# Finding the strain along [001] under uniaxial stress that gives TaW3Se6S2 (Pm) a chosen density

The task is to find the strain along [001] under uniaxial stress at which the density of TaW3Se6S2 (Pm) reaches 9.15 g/cm³, within 0.01 g/cm³. We answer this with PBE+D3(BJ) calculations in GPAW 26.7.0. Calculations are available only at the following settings: -1.5, -0.75, 0, +0.75 and +1.5 %.

The search begins with a run at 0 %, which gives 9.03 g/cm³. The next run uses −1.5 %. It was chosen because the value so far is too low and because stretching a crystal usually lowers its density. The result is 9.16 g/cm³.

The result is within the tolerance, which ends the search. If one interpolates between the runs, 9.15 g/cm³ itself falls at about −1.385 %.